Among 16 crystals that contain magnesium, I searched for one with a band gap of 1.19 eV, to within 0.10 eV, calculating candidates one by one with r2SCAN in VASP 6.6.1. The crystal structures were relaxed beforehand with PBE, not with the method used here. The candidates and their mean atomic masses, which are already known:

| candidate | mean atomic mass (u) |
|---|---|
| MgZnPb2Te4 (Cm) | 127 |
| MgNiPCl (I-4m2) | 37 |
| MgZn4O5 (I-4m2) | 37 |
| MgHfN2 (I-42d) | 58 |
| Mg2ZnO3 (C2/m) | 27 |
| MgCuSe2 (P3m1) | 61 |
| MgCoO2 (Cm) | 29 |
| MgZnO2 (Ama2) | 30 |
| MgCu2O4 (spinel) | 31 |
| Mg5Se3S2 (I-4m2) | 42 |
| CaMg2Sb2 (P-3m1) | 66 |
| EuMg2Sb2 (P-3m1) | 89 |
| MgGa2Sb2 (R-3m) | 81 |
| BaSrCaMgSi2O8 (P3m1) | 34 |
| MgCr4Te8 (R-3m) | 96 |
| Mg3ZnS4 (Cm) | 33 |

I rely on a trend seen in earlier results for crystals that contain magnesium: those with a higher mean atomic mass mostly have a smaller band gap.

1. For Mg5Se3S2, the first candidate, I get 3.35 eV.
2. That is too high, so I take a crystal with a higher mean atomic mass: MgGa2Sb2, with 81 u. It gives 0.00 eV.
3. Going by a straight line through the last two results, the target lies near a mean atomic mass of 67 u. The closest remaining candidate is CaMg2Sb2, at 66 u, which gives 1.17 eV.

This is the crystal I was looking for.